### Search for a target formation energy among crystals of space group P-3m1

Among 13 crystals of space group P-3m1, one with a formation energy of -2.22 eV/atom within 0.09 eV/atom is sought. Each candidate is calculated separately using SevenNet-0 in SevenNet 0.13.0.

Values of the mean nearest-neighbour distance from earlier calculations are available for the candidates and are summarised below.

| candidate | mean nearest-neighbour distance (Å) |
|---|---|
| NbAl4C4 | 2.028 |
| Zr2HfCN2 | 2.286 |
| Nb2VCN2 | 2.142 |
| Hf3SnPb2O9 | 2.214 |
| ScGa2InO6 | 2.003 |
| Ag3Bi2SbS6 | 2.805 |
| Ba2ReGeO6 | 2.184 |
| HfTa2N3 | 2.196 |
| HfGeO4 | 1.815 |
| Mn3Co2Ni | 2.480 |
| CuAu5Sn6 | 2.817 |
| CsRb2Sn3Br9 | 3.166 |
| Ti5NbN6 | 2.133 |

The choice was guided by earlier results for crystals of space group P-3m1, in which a larger mean nearest-neighbour distance mostly comes with a higher formation energy.

Ba2ReGeO6 is calculated first. Its formation energy is -2.09 eV/atom. The value is above the target, and Ti5NbN6, with a smaller mean nearest-neighbour distance of 2.133 Å, is tried next. It gives -1.66 eV/atom. This result for Ti5NbN6 does not follow the rule of thumb, as it is further from the target. Other factors besides mean nearest-neighbour distance must matter. Since the value is too high, the next candidate should have a smaller mean nearest-neighbour distance. HfGeO4 (1.815 Å) is chosen and gives -2.43 eV/atom. A straight line through the last two results puts the target at a mean nearest-neighbour distance of about 1.902 Å. Of the candidates left, ScGa2InO6 comes nearest, with 2.003 Å, and it gives -2.24 eV/atom. With this result the search is complete: this crystal is the one required.